## Tuning the uniaxial stress of IrWO4 (Pmmm) by strain along [100] under uniaxial stress

This search varies the strain along [100] under uniaxial stress for IrWO4 (Pmmm). The target is a uniaxial stress of -1.552 GPa, give or take 0.200 GPa. The calculations use PBE in VASP. We can run at -1, -0.5, +0.5 and +1 %. No other settings are possible.

First run: at -0.5 %, the value is -0.992 GPa. So far the result is too high. Since more stretching needs more tensile stress, the next run uses -1 %. The result is -1.927 GPa. The target of -1.552 GPa lies between the results for -1 % and -0.5 %. Neither result is within the tolerance. The closer one is -1 %, with -1.927 GPa. A straight line between the two results reaches the target at about -0.80 %.